### Which of the films with (100) faces has the wanted electron affinity?

The task is to pick from 12 films with (100) faces the one whose electron affinity comes within 0.090 eV of 2.986 eV. Calculations with PBEsol in GPAW 26.7.0 are run for one candidate at a time. From earlier calculations we have the band gap for each candidate. These values are shown below.

| candidate | crystal structure | film | band gap (eV) |
|---|---|---|---|
| AgBiSCl2(100) | Cmcm | 4.0 Å | 2.04 |
| K2MgCl4(100) | I4/mmm | 7.4 Å | 4.24 |
| Al4GaAs5(100) | Imm2 | 6.0 Å | 0.22 |
| SiSn(100) | Imm2 | 4.2 Å, H-capped | 1.79 |
| ZrTiO4(100) | Pmn2_1 | 5.8 Å | 4.08 |
| Cd2TeSe(100) | P4/nmm | 4.2 Å | 0.51 |
| Ca4P2O(100) | I4/mmm | 4.5 Å | 1.11 |
| BaSrTiO4(100) | I4mm | 9.8 Å | 1.71 |
| GaAlSb2(100) | P-4m2 | 15.2 Å | 0.46 |
| K2S3(100) | Cmc2_1 | 7.1 Å | 1.66 |
| In3SbAs2(100) | I-4m2 | 4.4 Å | 1.06 |
| Pb4TeSe2S(100) | I4/mmm | 9.2 Å | 0.38 |

For films with (100) faces, earlier results indicate that band gap and electron affinity mostly run against each other. A larger band gap tends to mean a smaller value of electron affinity, and we let this steer the search. Beginning with Pb4TeSe2S(100), we find 3.748 eV. Since the result is too high, we choose K2S3(100), whose band gap of 1.66 eV is larger. The calculation gives 3.014 eV. With this result the search ends, since the crystal matches the target of 2.986 eV.